Screening of crystals that contain manganese for a target density of states near the Fermi level

Which of 12 crystals that contain manganese has a density of states near the Fermi level of 0.555 states/eV per atom within 0.020 states/eV per atom? Candidates are calculated one after the other with r2SCAN in the unnamed plane-wave code. The crystal structures had been relaxed with PBE before these calculations.

The table below gives the mean atomic mass for each candidate.

<table>
<tr><th>candidate</th><th>structure</th><th>mean atomic mass (u)</th></tr>
<tr><td>Mn2Pd</td><td>P-3m1</td><td>72.1</td></tr>
<tr><td>MnAl2Ag</td><td>P4/mmm</td><td>54.2</td></tr>
<tr><td>MnGaInO4</td><td>R3m</td><td>43.4</td></tr>
<tr><td>MnFeCo2Ni4</td><td>Pmm2</td><td>57.9</td></tr>
<tr><td>MnCrAlSb</td><td>P2_1</td><td>63.9</td></tr>
<tr><td>Mn6Zn2BN</td><td>P4/mmm</td><td>48.5</td></tr>
<tr><td>MnAl2Co</td><td>P4/mmm</td><td>42.0</td></tr>
<tr><td>Mn3Pt3SbP2</td><td>P-6</td><td>103.8</td></tr>
<tr><td>MnPt3</td><td>Cu3Au type</td><td>160.0</td></tr>
<tr><td>Ta3Mn3Sb2</td><td>Pmm2</td><td>118.9</td></tr>
<tr><td>Mn2Co4HgGe</td><td>R-3m</td><td>77.4</td></tr>
<tr><td>Mn3Ni3SbP2</td><td>P-6</td><td>58.3</td></tr>
</table>

Among crystals that contain manganese, a higher mean atomic mass has mostly been found together with a higher density of states near the Fermi level in earlier results. This trend is used to select candidates. Mn2Co4HgGe is calculated first and gives 0.635 states/eV per atom. The result exceeds the target. The next candidate has a lower mean atomic mass: Mn3Ni3SbP2 (58.3 u), which gives 0.561 states/eV per atom. The result matches the target, which identifies this crystal as the one sought and ends the search.